# Finding the strain along [111] under uniaxial stress that gives TaC (rock salt) a target volume per atom

For TaC (rock salt), I need the strain along [111] under uniaxial stress that brings the volume per atom to 10.68 Å³, within 0.01 Å³. The runs use LDA in the unnamed code. Only -1.5, 0, +1.5 and +3 % can be computed, so I stay with those.

First run, at 0 %: 10.75 Å³.

The value so far is too high. Since stretching a crystal usually gives it more volume, I moved to −1.5 %, which gave 10.68 Å³.

This result is within the tolerance, so no further runs are needed.